## On the biaxial strain in the (0001) plane required for a given density of In2AsP (R3m)

Calculations with PET-OMat-S, performed in UPET, are used to determine the biaxial strain in the (0001) plane at which In2AsP (R3m) attains a density of 4.94 g/cm³, to within 0.01 g/cm³. The set of settings at which calculations were possible is limited to -2, -1, 0, +1 and +2 %.

A first run is made at 0 %, giving 4.97 g/cm³.
The search has so far produced a value that is too high. As stretching a crystal usually lowers its density, the next run is made at +2 %, which returns 4.82 g/cm³.
Between 0 % and +2 % the value passes through the target. A calculation at +1 %, inside this range, gives 4.90 g/cm³.
No setting satisfies the requirement. The target, 4.94 g/cm³, falls between the results obtained with the neighbouring settings 0 % and +1 %, and neither is within the tolerance. Setting 0 % comes nearest, with 4.97 g/cm³. Interpolating linearly between the two gives approximately +0.4 %.